The task is to find the biaxial strain in the (0001) plane that brings the in-plane stress of Sc4Al2CuIr (R-3m) to 0.598 GPa, within 0.100 GPa. Each run uses SevenNet-0 in SevenNet. Only the settings -1, -0.5, +0.5 and +1 % are available for this search.

The first run, at -1 %, gives -1.298 GPa. The value so far is too low. Since more stretching needs more tensile stress, the search moves to +0.5 %, which gives 0.634 GPa. This lies within the tolerance, so the search stops here. Interpolation between the runs places exactly 0.598 GPa at about +0.472 %.